**Finding the pressure that gives AuPd2 (Cmcm) a target lattice parameter a**

Using optB88-vdW in SIESTA 5.4.2, we looked for the pressure at which the lattice parameter a of AuPd2 (Cmcm) equals 3.929 Å to within 0.004 Å. Because runs can only be done at 0, 2, 4 and 8 GPa, the question has to be settled at one of these settings.

At 0 GPa, the first calculation yields 4.003 Å.

Our current value is too high. Physics points the way here: pressure usually shortens the lattice parameters. Following that, we moved to 4 GPa and obtained 3.961 Å.

From a straight line through the previous two points, the target should lie at roughly 7.0 GPa. Running at the nearest setting, 8 GPa, gives 3.931 Å.

The result is within the tolerance, which completes the search after three runs.

Below, each run mentioned in the text appears once, in the same order as it was made.

| pressure (GPa) | a (Å) |
|---|---|
| 0 | 4.003 |
| 4 | 3.961 |
| 8 | 3.931 |